Choice of pressure to reach a specified volume per atom for BeS (zinc blende)

The aim is to find the pressure at which the volume per atom of BeS (zinc blende) reaches 13.584 Å³, to within 0.050 Å³. This is answered with r2SCAN+D3(BJ) calculations in GPAW. Runs may be carried out at 0, 3, 6 and 9 GPa, and at no other settings.

The search begins at 3 GPa, where the value is 13.900 Å³. The value so far is too high. Since pressure lowers the volume per atom, the next setting lies on the side this indicates, and 6 GPa gives 13.551 Å³. With this the target of 13.584 Å³ is met to within tolerance, and no further runs are needed. Interpolation between the results puts the setting for exactly 13.584 Å³ at approximately 5.72 GPa.